We looked for a crystal among 14 crystals that contain germanium whose longitudinal speed of sound is 4.282 km/s, with a tolerance of 0.100 km/s. Each candidate was calculated in turn with PET-OMat-S in UPET.

Earlier calculations give us the volume per atom of each candidate, listed in the following table.

| candidate | volume per atom (Å³) |
|---|---|
| Ta3SiGe5 (C2) | 16.167 |
| Ru4Si3Ge (R3) | 13.611 |
| Cr12CdHgGe2 (Fm-3) | 12.942 |
| Zn2NiAuGe2 (R3m) | 17.219 |
| Ta3NbGe4Bi2Sb2 (I4mm) | 20.128 |
| VW2Si5Ge (I4mm) | 13.713 |
| Al8Ge3C3 (C2/m) | 16.270 |
| Ti4Pd3PtGe4 (P-43m) | 17.700 |
| MnZnGe (P4/nmm) | 14.841 |
| Ge5SnTe4Se2 (Cm) | 27.765 |
| Si7Ge2SnC2 (Cm) | 17.983 |
| Co4NiRuGe4 (P4/mmm) | 12.435 |
| Pd5PtSi2Ge (Amm2) | 14.956 |
| Mg2GeSnO6 (R3) | 10.719 |

Previous results for crystals that contain germanium suggest that the volume per atom and the longitudinal speed of sound tend to move in opposite directions: a larger volume per atom mostly means a lower longitudinal speed of sound. We let this guide our choice. For Ru4Si3Ge, our first candidate, we get a longitudinal speed of sound of 5.903 km/s. The result is too high. Ta3NbGe4Bi2Sb2, with a volume per atom of 20.128 Å³, is a candidate with a larger volume per atom, and it gives 4.431 km/s. The value is above the target, so we picked Ge5SnTe4Se2, which has a larger volume per atom (27.765 Å³). Its result is 3.061 km/s. In the end the search came up empty. To hit 4.282 km/s, we would need a crystal whose volume per atom is between 20.128 Å³ and 27.765 Å³, going by the trend in our results and the rule we followed. There is no untried candidate in that range, so we stopped after three runs. The closest value we saw was 4.431 km/s, for Ta3NbGe4Bi2Sb2.